# Searching crystals that contain zinc for a given effective hole mass

The task: find, among 12 crystals that contain zinc, a crystal whose effective hole mass is 1.20 mₑ within 0.04 mₑ. We run LDA in CP2K, one candidate at a time. Before these calculations, the structures had been relaxed with r2SCAN.

The table shows the minimum direct gap of every candidate, taken from earlier calculations.

```
candidate    structure  minimum direct gap (eV)
Zn3AlInO6          R3m                    0.550
Zn2Cd3Sn3O8         C2                    1.081
ScZnInO4           R3m                    1.714
MgZnO2           P-3m1                    1.839
MgZn4O5          I-4m2                    0.961
Sc3Zn2AlO8        R-3m                    3.125
Zn5SeS4           Imm2                    1.559
ScZnAlO4          Imma                    3.313
Zn2Cd4Se5S        P3m1                    0.395
Zn5Te2Se3          R3m                    0.356
Na2Zn2O3      P4_32_12                    1.222
Mg4Zn3O7          R-3m                    2.279
```

The choice follows a trend seen for crystals that contain zinc. Earlier results show that a larger minimum direct gap mostly comes with a larger effective hole mass. The first calculation, for Zn2Cd4Se5S, gives an effective hole mass of 0.16 mₑ. That is too low, so the next pick has a larger minimum direct gap: Mg4Zn3O7, at 2.279 eV. It gives 1.16 mₑ. That matches the target 1.20 mₑ within the tolerance, so this is the crystal we wanted.